### Mean nearest-neighbour distance of Zr2NiPtGe2 (P-4m2) as a function of share of Zr replaced by Hf

The question addressed here is at which share of Zr replaced by Hf the mean nearest-neighbour distance of Zr2NiPtGe2 (P-4m2) comes to 2.5822 Å, allowing a deviation of 0.0007 Å. Calculations with r2SCAN, run in the unnamed plane-wave code, are used to answer it. Because runs are possible only at 0, 33.3, 66.7, 83.3 and 100 %, any setting outside this list lies beyond what the data set can address.

Starting at 66.7 %, the value obtained is 2.5840 Å.

This is too high, and a single run does not show which way to move, so a second run is made at 100 %, which gives 2.5803 Å.

A straight line through the last two runs reaches the target at about 83 %. The nearest available setting is 83.3 %, and the run there gives 2.5820 Å.

That result lies close enough to the target of 2.5822 Å, and no further runs were needed.